**Adjusting biaxial strain in the (001) plane to reach a specified density in Mg4Te3S (Cm)**

The aim is to find the biaxial strain in the (001) plane at which Mg4Te3S (Cm) has a density of 3.489 g/cm³, within 0.004 g/cm³. Each run is a PBEsol calculation in the unnamed code. Runs are possible at -1.5, -0.75, 0, +0.75 and +1.5 % only.

The search begins at 0 %, which gives 3.513 g/cm³. Because stretching a crystal usually lowers its density, a value that is too high calls for a move toward +0.75 %. That run gives 3.491 g/cm³. This matches the target within tolerance. Two runs in total.